The question is at which biaxial strain in the (0001) plane the density of Co3RuSi3Ge (R3) reaches 8.002 g/cm³, within 0.010 g/cm³. Calculations with PBEsol in VASP are used to answer it. The accessible settings are limited to -3, -2, -1 and 0 %, and the answer is therefore confined to these values.

A first calculation was made at 0 %. It gave 7.810 g/cm³. Since the value so far is too low and stretching a crystal usually lowers its density, the search continued with −1 %. This run gave 7.903 g/cm³. The last two results, joined by a straight line, indicate roughly −2.1 %. At −2 %, the closest setting, the result was 7.996 g/cm³. The target is thus met within the tolerance, and the search concludes.

A complete record of the runs, arranged in the order in which they were performed, is given below.

```
strain (%)  density (g/cm³)
0                     7.810
−1                    7.903
−2                    7.996
```